Which of 9 point defects in crystals that contain selenium has a change in volume per atom of 2.214 %, within 0.100 %? The change in volume per atom is calculated with PBE+D3(BJ) in VASP, one candidate at a time. The table lists the distance to the site's neighbours for each candidate, taken from earlier calculations.

```json
[
  {"candidate": "Mo2SeS3", "crystal structure": "R3m", "defect": "Fe-doped, cell of 24 atoms", "mean distance to neighbours (Å)": 2.333},
  {"candidate": "TiSeS", "crystal structure": "P3m1", "defect": "Br-doped, cell of 36 atoms", "mean distance to neighbours (Å)": 2.626},
  {"candidate": "Pt3Te2Se4", "crystal structure": "P3m1", "defect": "Cl-doped, cell of 36 atoms", "mean distance to neighbours (Å)": 2.641},
  {"candidate": "HfSe2", "crystal structure": "CdI2 type", "defect": "Sc-doped, −1.5% biaxial strain in the (0001) plane, cell of 27 atoms", "mean distance to neighbours (Å)": 2.671},
  {"candidate": "TaW2MoSe8", "crystal structure": "Pmm2", "defect": "Bi-doped, cell of 24 atoms", "mean distance to neighbours (Å)": 2.899},
  {"candidate": "Al4TeSe2S", "crystal structure": "P3m1", "defect": "Cl-doped, cell of 32 atoms", "mean distance to neighbours (Å)": 2.621},
  {"candidate": "NbWTe2Se2", "crystal structure": "P-6m2", "defect": "In-doped, cell of 24 atoms", "mean distance to neighbours (Å)": 2.928},
  {"candidate": "Ga3InTe2Se2", "crystal structure": "P3m1", "defect": "25% As", "mean distance to neighbours (Å)": 2.462},
  {"candidate": "WMoTe2Se2", "crystal structure": "Imm2", "defect": "12.5% P", "mean distance to neighbours (Å)": 2.410}
]
```

Within point defects in crystals that contain selenium, earlier results indicate that the change in volume per atom is mostly larger where the distance to the site's neighbours is larger. This guides which candidate comes next. The search starts with WMoTe2Se2 with 12.5% P, which gives -1.334 %. Since the result lies below the target, In-doped NbWTe2Se2 comes next, with a larger distance to the site's neighbours of 2.928 Å. Its value is 2.230 %. This is the crystal the search was looking for.